# Search for the pressure at which VWO5 (I4mm) reaches a target lattice parameter c

The pressure at which the lattice parameter c of VWO5 (I4mm) equals 8.61 Å within 0.03 Å is sought. Calculations are carried out with r2SCAN in VASP 6.6.1. Runs are restricted to the settings 0, 2.5, 5 and 7.5 GPa.

Starting at 5 GPa, the first result is 8.69 Å. The next setting is 7.5 GPa, since the value so far is too high and pressure usually shortens the lattice parameters. The run with 7.5 GPa returns 8.56 Å. The search is closed without a setting that meets the tolerance. For 5 GPa and 7.5 GPa, neighbouring settings, the results enclose the target of 8.61 Å, but both miss it by more than allowed. 7.5 GPa gives the closer result, 8.56 Å. From a linear fit through the two results, about 6.5 GPa is estimated for the target.